Which of the crystals of space group Pm that contain arsenic has the bulk modulus we want?

Among 12 crystals of space group Pm that contain arsenic, which one has a bulk modulus of 71 GPa, within 1 GPa? I find out with PBEsol calculations in VASP, one crystal at a time. For each candidate, the formation energy is known from earlier work, and I collect the values in the following table.

```json
[
  {"candidate": "Al4As3P", "formation energy (eV/atom)": -0.461},
  {"candidate": "AlGa3Sb2As2", "formation energy (eV/atom)": -0.216},
  {"candidate": "Ga6Sb3AsP2", "formation energy (eV/atom)": -0.187},
  {"candidate": "GaAl3As4", "formation energy (eV/atom)": -0.395},
  {"candidate": "Al4Ga2Sb3As2P", "formation energy (eV/atom)": -0.215},
  {"candidate": "Ga6Sb3As2P", "formation energy (eV/atom)": -0.189},
  {"candidate": "Al2GaInSb3As", "formation energy (eV/atom)": -0.131},
  {"candidate": "In4As3P", "formation energy (eV/atom)": -0.186},
  {"candidate": "In4AsP3", "formation energy (eV/atom)": -0.190},
  {"candidate": "Al4SbAs2P", "formation energy (eV/atom)": -0.354},
  {"candidate": "Al2In2SbAsP2", "formation energy (eV/atom)": -0.235},
  {"candidate": "Al6As5P", "formation energy (eV/atom)": -0.454}
]
```

For crystals of space group Pm that contain arsenic, a higher formation energy has mostly gone with a lower bulk modulus in earlier results, and this guides my choice.

1. Starting with Ga6Sb3AsP2, I find 62 GPa.
2. The result is below the target. I therefore choose Al4SbAs2P, with a lower formation energy of -0.354 eV/atom, and get 69 GPa.
3. The last two results, joined by a straight line, point to a formation energy of about -0.402 eV/atom. I pick GaAl3As4, the nearest remaining candidate with -0.395 eV/atom, which gives 72 GPa.

So this crystal is the one I wanted, and I stop here.